We sought, among 12 crystals that contain gallium, a crystal with a mean nearest-neighbour distance of 2.468 Å to within 0.006 Å. Candidates were calculated one after another with GFN1-xTB using tblite. For all candidates, the mean atomic mass is known in advance, as listed below.

```
candidate	mean atomic mass (u)
AlGa2As3 (P3m1)	65.20
AlGa3TlAs5 (R3m)	81.51
AlGa2As3 (P-4m2)	65.20
GaB5P2N4 (Amm2)	20.15
Ga5As2P3 (R3m)	59.14
Al3Ga3SbP5 (P3m1)	47.23
AlGa3BAs5 (R3m)	62.16
GaInP2 (P-4m2)	61.62
Ga4As3P (Cm)	66.83
AlGaIn2P4 (Pmm2)	56.28
Ga7Sb2As5 (R3m)	79.01
Al5GaSbAs3P2 (Cm)	51.09
```

Earlier results establish a tendency within crystals that contain gallium: those with a higher mean atomic mass mostly have a larger mean nearest-neighbour distance. The candidates were chosen with this in mind.

1. For AlGa2As3 (P-4m2), the first candidate, the calculation yields 2.459 Å.
2. To raise the result, we selected a crystal with a higher mean atomic mass: Ga7Sb2As5, at 79.01 u. Its calculation yields 2.515 Å.
3. A straight line through the two most recent results meets the target at a mean atomic mass near 67.42 u. The nearest remaining candidate, Ga4As3P with 66.83 u, gives 2.469 Å.

This crystal thus satisfies the target of 2.468 Å within the tolerance and is the one sought.